### Sifting through films with (11-20) faces for a given ionisation energy

There are 10 films with (11-20) faces to choose from, and the target is an ionisation energy of 5.3 eV, within 0.1 eV. Each candidate gets its own PBE calculation in the unnamed plane-wave code. Previous calculations supply the band gap for all of the candidates, collected here.

```json
[
  {"candidate": "InTlP2(11-20)", "crystal structure": "R3m", "film": "4.3 Å", "band gap (eV)": 1.38},
  {"candidate": "MgZnO2(11-20)", "crystal structure": "P3m1", "film": "6.6 Å", "band gap (eV)": 2.21},
  {"candidate": "ScInCdO4(11-20)", "crystal structure": "R3m", "film": "8.7 Å", "band gap (eV)": 1.46},
  {"candidate": "Zn2Hg3Te3Se2(11-20)", "crystal structure": "R3m", "film": "6.7 Å", "band gap (eV)": 0.98},
  {"candidate": "Mg4TeSe3(11-20)", "crystal structure": "R3m", "film": "6.5 Å", "band gap (eV)": 2.32},
  {"candidate": "Si2GeSn(11-20)", "crystal structure": "R3m", "film": "4.1 Å, H-capped", "band gap (eV)": 2.03},
  {"candidate": "GaAlP2(11-20)", "crystal structure": "P3m1", "film": "11.7 Å", "band gap (eV)": 1.52},
  {"candidate": "GeSn2Te2Se(11-20)", "crystal structure": "P3m1", "film": "4.3 Å", "band gap (eV)": 0.94},
  {"candidate": "Al3SbAs2(11-20)", "crystal structure": "P3m1", "film": "10.3 Å", "band gap (eV)": 0.63},
  {"candidate": "Li4CdP2(11-20)", "crystal structure": "R-3m", "film": "4.4 Å", "band gap (eV)": 1.35}
]
```

A useful pattern holds for films with (11-20) faces in earlier results: a larger band gap mostly comes with a higher ionisation energy. First up is GaAlP2(11-20), with a result of 5.6 eV. Above the target, then. Next in line is Li4CdP2(11-20), chosen for its smaller band gap of 1.35 eV, and it gives 3.8 eV. A linear estimate aims at a band gap of about 1.49 eV, and ScInCdO4(11-20), at 1.46 eV, is the nearest candidate remaining. It gives 5.5 eV. Joining the last two results with a straight line points to a band gap of roughly 1.45 eV. That makes InTlP2(11-20), with 1.38 eV, the next choice. It returns 5.3 eV. This crystal fits, and the search ends here.